The aim is to identify which of 13 crystals that contain lead has a band gap of 2.54 eV, to within 0.10 eV. The band gap is calculated with revPBE in Elk, one candidate at a time. Prior to these calculations, the crystal structures were relaxed with PBE.

The mean atomic mass of each candidate is already known and is listed in the following table.

| candidate | mean atomic mass (u) |
|---|---|
| Ti2SnPbO6 (R-3) | 51.8 |
| ZnPbSeS (Pmm2) | 95.9 |
| La2SnPbO6 (R-3) | 70.0 |
| Sc2SnPbO6 (R-3) | 51.2 |
| LaSnPb2 (P4/mmm) | 168.0 |
| PbZrO3 (cubic perovskite) | 69.3 |
| CoPb2TeO6 (Fm-3m) | 69.7 |
| SnPbO3 (cubic perovskite) | 74.8 |
| LaSn2Pb (P4/mmm) | 145.9 |
| SnPbBi2O6 (R-3) | 84.0 |
| LaPb3 (Cu3Au type) | 190.1 |
| PbTiO3 (cubic perovskite) | 60.6 |
| YGaPbO4 (I4mm) | 61.4 |

The choice of candidates draws on earlier results for crystals that contain lead, which indicate that a higher mean atomic mass mostly goes together with a smaller band gap.

1. For ZnPbSeS, the first crystal considered, the band gap comes out as 0.65 eV.
2. The result is below the target, which points to a crystal with a lower mean atomic mass. For Ti2SnPbO6, with a mean atomic mass of 51.8 u, the value obtained is 2.05 eV.
3. Since the result falls short of the target, the next candidate is chosen with a lower mean atomic mass. This is Sc2SnPbO6, with a mean atomic mass of 51.2 u, and its calculation yields 3.09 eV.

None of the untried candidates has a mean atomic mass between 51.2 u and 51.8 u, which is the range that the results and the guiding rule indicate for the wanted crystal. The search is therefore closed without a result. The nearest value obtained was 2.05 eV, for Ti2SnPbO6.